## Locating a target maximum zone-centre phonon frequency without LO shift among crystals of four elements

The question is which of 10 crystals of four elements has a maximum zone-centre phonon frequency without LO shift of 584 cm⁻¹, within 20 cm⁻¹. The maximum zone-centre phonon frequency without LO shift is calculated with MACE-MPA-0 in MACE, one candidate at a time. For each candidate the mean nearest-neighbour distance is known from earlier calculations and appears in the following table.

```
candidate,mean nearest-neighbour distance (Å)
Li4NbSbO6 (C2),2.08
Ba2Hf2SO5 (Pmmm),2.29
ZrTaV2Si4 (Pmmm),2.56
CoIr2RuSi8 (P4mm),2.41
Cd2AgAuSb2 (R3m),2.88
SrNb2PbO6 (I-42m),2.19
Sr3ZrSn2O9 (Pmm2),2.21
SrZrAg2Sn2 (R3m),2.86
TaAlCoRh (P4mm),2.55
Sr2ZrNbO6 (P4/m),2.18
```

For crystals of four elements, earlier results show that a larger mean nearest-neighbour distance mostly goes with a lower maximum zone-centre phonon frequency without LO shift, and this guides the choice.

The first candidate is TaAlCoRh, with a maximum zone-centre phonon frequency without LO shift of 307 cm⁻¹. The result is too low, which points to a smaller mean nearest-neighbour distance. The next candidate is therefore SrNb2PbO6, with a mean nearest-neighbour distance of 2.19 Å, and it gives 596 cm⁻¹. The crystal sought is thus found, its value meeting the target of 584 cm⁻¹ within the tolerance.